### Matching a required maximum zone-centre phonon frequency without LO shift of BeS (zinc blende) through the strain along [111] under uniaxial stress

For BeS (zinc blende), the strain along [111] under uniaxial stress was varied to bring the maximum zone-centre phonon frequency without LO shift to 572.3 cm⁻¹, within 1.0 cm⁻¹. Each run was a PBEsol calculation in Quantum ESPRESSO. Because runs were possible at -3, -1.5, 0, +1.5 and +3 % only, the search was restricted to this set of settings.

The first setting tried was 0 %, and the result was 578.9 cm⁻¹.

The value was above the target. Since one run could not show the direction, a second run was made at -3 %, which gave 611.2 cm⁻¹.

The direction was wrong. A run on the other side, at +1.5 %, gave 575.2 cm⁻¹.

The last step had gone in the right direction but not far enough, so the next run was at +3 %, further on. This gave 571.6 cm⁻¹.

The result was within the tolerance, and the search ended here after four runs.

All the runs described above are listed in the table below, in the order in which they were carried out.

| strain (%) | max. phonon at Γ, no LO shift (cm⁻¹) |
|---|---|
| 0 | 578.9 |
| -3 | 611.2 |
| 1.5 | 575.2 |
| 3 | 571.6 |